## Which of the crystals that contain lead has the wanted mean nearest-neighbour distance

Which of 9 crystals that contain lead has a mean nearest-neighbour distance of 1.997 Å, within 0.020 Å? The mean nearest-neighbour distance is calculated for one candidate at a time with MACE-MPA-0 in MACE. The mean atomic mass of each candidate is listed below. These values are already known.

| candidate | mean atomic mass (u) |
|---|---|
| TiSnPb2O6 (P4mm) | 68 |
| Si4Ge5Pb (R3m) | 68 |
| CaTi2PbO6 (R3m) | 44 |
| LiPbIO (C2/m) | 89 |
| Pb6C5 (C2/m) | 118 |
| Zr2SnPb3O9 (Pm) | 71 |
| SrTi2PbO6 (Fm-3m) | 49 |
| CsRbPb2Br6 (Pmn2_1) | 111 |
| SiGePb2C4 (P3m1) | 70 |

The candidates are crystals that contain lead. In earlier results for such crystals, a higher mean atomic mass mostly went with a larger mean nearest-neighbour distance. This rule guides the search. First comes Zr2SnPb3O9, with a mean nearest-neighbour distance of 2.121 Å. The result is above the target, so a crystal with a lower mean atomic mass comes next. This is TiSnPb2O6, with 68 u. Its result is 2.066 Å. Since this exceeds the target, the search moves to a lower mean atomic mass. SrTi2PbO6 has 49 u and gives 2.144 Å. The rule of thumb fails for SrTi2PbO6, since the result moved away from the target. More than the mean atomic mass plays a role. The search goes on. To bring the value down, the search moves to a lower mean atomic mass. With 44 u, CaTi2PbO6 is chosen, and it gives 1.995 Å. This is the crystal sought. The search took four runs.